Among 9 crystals that contain carbon, one with a density of 4.1 g/cm³, within 0.3 g/cm³, is sought. The density is obtained with AM05 in VASP, one candidate per run.

The mean atomic mass is already known for every candidate and is listed below.

| candidate | structure | mean atomic mass (u) |
|---|---|---|
| SiC | NiAs type | 20.0 |
| SiC | zinc blende | 20.0 |
| TaVMoC2 | R3m | 70.4 |
| ZrC | zinc blende | 51.6 |
| TaGeSnC | Pmm2 | 96.1 |
| AlFe3C | Pm-3m | 41.3 |
| ZrHfCN | P4/mmm | 73.9 |
| Ge2Sn2Pb3C3 | R3m | 104.0 |
| TiC | zinc blende | 29.9 |

Earlier results for crystals that contain carbon show that those with a higher mean atomic mass mostly have a higher density. This guides the choice of the next candidate. The first candidate is TaVMoC2, with a density of 10.4 g/cm³. The result is too high, so the next candidate has a lower mean atomic mass: SiC (NiAs type), at 20.0 u. It gives 4.0 g/cm³. This crystal meets the target, which ends the search.